Finding a crystal among crystals that contain magnesium that has the wanted maximum zone-centre phonon frequency without LO shift

Question: which of 12 crystals that contain magnesium reaches a maximum zone-centre phonon frequency without LO shift of 397.71 cm⁻¹, to within 10.00 cm⁻¹? Candidates are run one after another with PET-MAD-S 1.6 in UPET.

The mean nearest-neighbour distance of every candidate is already known from earlier calculations:

| candidate | structure | mean nearest-neighbour distance (Å) |
|---|---|---|
| BaSrMg4As4 | P-3m1 | 2.8093 |
| MgPb2SeS2 | Immm | 2.8136 |
| MgZr2Ti | P4/mmm | 3.0462 |
| K2Mg2SbP | P4mm | 2.9941 |
| Mg2PCl | P3m1 | 2.4991 |
| MgO | rock salt | 2.1012 |
| MgPbS2 | R-3m | 2.7400 |
| MgNi3C | Pm-3m | 2.0492 |
| Mg2GaAuS4 | I-42m | 2.3551 |
| MgAuSb | half-Heusler | 2.8072 |
| LiMgAlF6 | P312 | 1.8513 |
| MgZn5Se3S3 | P3m1 | 2.3760 |

For crystals that contain magnesium, earlier results point to a rule: a larger mean nearest-neighbour distance usually means a lower maximum zone-centre phonon frequency without LO shift. That guides the choice of candidates. The first candidate is Mg2GaAuS4, with a maximum zone-centre phonon frequency without LO shift of 354.14 cm⁻¹. Too low. We move to a smaller mean nearest-neighbour distance and try MgNi3C (2.0492 Å), which gives 600.47 cm⁻¹. Since that is too high, we pick MgO, whose mean nearest-neighbour distance is larger at 2.1012 Å. Its result is 404.01 cm⁻¹. So this is the crystal we were looking for.